Among 10 crystals of three elements, the aim is to find a crystal with a net spin moment per atom of 1.112 μB, within 0.050 μB. Each candidate is calculated in turn, using r2SCAN in GPAW 26.7.0. Before these calculations, the crystal structures had been relaxed with a different method, PBEsol.

Each candidate's density of states near the Fermi level has been calculated before, and the table below summarizes these results.

```
candidate     structure  DOS within 0.2 eV of the Fermi level (states/eV per atom)
Fe2AsBr           P-6m2                                                      1.165
Ga2Fe4Co           R-3m                                                      0.617
GaCo4Ni3         P4/mmm                                                      0.816
Mn3GaCo4         P4/mmm                                                      0.583
CaMnBi2          P4/nmm                                                      0.152
CsFe2As2         I4/mmm                                                      0.538
MnGaPt2         Heusler                                                      0.434
CoMoSi     half-Heusler                                                      0.997
MnCoSb     half-Heusler                                                      0.560
FeCoB2           Pmc2_1                                                      0.359
```

The choice is guided by earlier results for crystals of three elements, where the net spin moment per atom is mostly larger when the density of states near the Fermi level is higher.

1. For Mn3GaCo4, the first crystal calculated, the net spin moment per atom is 1.502 μB.
2. This is too high, so the next candidate should have a lower density of states near the Fermi level. The choice is MnGaPt2, whose density of states near the Fermi level is 0.434 states/eV per atom, and it gives 1.075 μB.

This crystal satisfies the target within the tolerance, which ends the search after two runs.